**Matching a target Grüneisen parameter within a set of elemental crystals**

Which of 13 elemental crystals has a Grüneisen parameter of 2.2, within 0.1? Candidates are calculated one after another with r2SCAN, run in VASP 6.6.1.

Known bulk modulus of the candidates, from previous calculations:

| candidate | bulk modulus (GPa) |
|---|---|
| Ir (fcc) | 378 |
| Ti (hcp) | 120 |
| Te (P3_121) | 16 |
| Pt (fcc) | 273 |
| Cr (bcc) | 285 |
| Rh (R-3m) | 282 |
| Ru (hcp) | 340 |
| Os (hcp) | 439 |
| Rh (fcc) | 285 |
| Sc (hcp) | 55 |
| Pd (P6_3/mmc) | 185 |
| Ir (hcp) | 377 |
| Pd (R-3m) | 185 |

Among elemental crystals, a higher bulk modulus has mostly gone with a larger Grüneisen parameter in earlier results. The choice is guided by this.

1. For Ti, taken first, the Grüneisen parameter is 1.1.
2. Below target, so the next candidate has a higher bulk modulus: Ru at 340 GPa, giving 2.1.

This crystal matches the target, so the search is stopped. Total: two runs.